The aim was to find the biaxial strain in the (0001) plane at which the mean nearest-neighbour distance of Li8HfO6 (R-3) reached 1.954 Å, within 0.002 Å. Calculations with PET-OMAD-S in UPET were used to answer this. Calculations could be carried out only at 0, +1.2, +2.4 and +3.6 %.

The search began at +1.2 %, which gave 1.939 Å. Because stretching a crystal usually moves its atoms apart, a result that was too low indicated which side to search next. The workflow ran +2.4 % and obtained 1.955 Å. The result lay close enough to the target of 1.954 Å, so the search stopped here.